At which pressure does the band gap of ZrS2 (CdI2 type) come to 0.84 eV, within 0.05 eV? This is found out here by a series of calculations with r2SCAN+rVV10, carried out in the unnamed code. For this question, the settings at which runs can be carried out are -1, 0, 0.3, 1.5, 3, 5, 7.5 and 10 GPa, and no others.

First, the calculation is run at 0 GPa, giving 1.17 eV. Here the result lies too high. To find out which way to go, a second run is needed, and it is made at 5 GPa. A value of 0.66 eV is obtained.

By a linear estimate through the last two points, about 3.24 GPa would be needed. The run is therefore made at 3 GPa, the nearest available setting, and gives 0.83 eV. The result is close enough to the target, 0.84 eV, and no further runs are needed. In total, three runs were made.